## Finding the right biaxial strain in the (0001) plane for a target in-plane stress of LiAlO2 (R-3m)

For LiAlO2 (R-3m), which biaxial strain in the (0001) plane brings the in-plane stress to -13.619 GPa, give or take 1.000 GPa? We find out by running rigid-ion Morse in LAMMPS. Only the settings -2.4, -1.2, +1.2 and +2.4 % can actually be computed here.

At +1.2 %, the first result is 5.967 GPa.

So far the result is too high. We know that more stretching needs more tensile stress. That points us to -2.4 %, and this run gives -13.932 GPa. With -13.932 GPa at -2.4 %, we have reached the target of -13.619 GPa after two runs.